Finding the pressure that gives TiH2 (fluorite) the wanted volume per atom

The question is at which pressure the volume per atom of TiH2 (fluorite) reaches 6.915 Å³, within 0.009 Å³. We answer it with MACE-MPA-0 calculations in MACE. Runs exist for 0, 1.5, 3 and 4.5 GPa. Those are the only settings we can pick from.

Starting at 0 GPa, the result is 7.091 Å³.

The value so far is too high. We know that pressure lowers the volume per atom, so the next setting should lie on the side that corrects this. That points to 3 GPa, which gives 6.968 Å³.

Using a straight line through the two latest runs, we'd expect the target at about 4.3 GPa. We run the nearest setting, 4.5 GPa, and get 6.913 Å³.

This is close enough to the target of 6.915 Å³, and we can stop.